The question was which of 9 crystals of space group P3m1 had an effective hole mass of 1.14 mₑ, within 0.03 mₑ. I calculated the effective hole mass for one candidate at a time with PBEsol in ABINIT. For each candidate, the band gap from earlier calculations is shown in the table.

```
candidate   band gap (eV)
Al3As2P             1.261
AlGa2In3N6          0.470
Hf2TiPb3O9          2.790
Al5GaN6             3.432
Cs3BiSbBr9          2.100
GaBN2               3.323
LaLuO3              4.036
Zn3CdSe2S2          1.230
Al4Sb2AsP           0.321
```

For crystals of space group P3m1, a larger band gap had mostly gone with a larger effective hole mass in earlier results. I chose candidates with that in mind.

1. The first candidate was AlGa2In3N6, and its effective hole mass came out as 0.27 mₑ.
2. That was too low, so I took a crystal with a larger band gap next: LaLuO3, with a band gap of 4.036 eV. It gave 1.16 mₑ.

With this crystal inside the tolerance, the search was complete after two runs.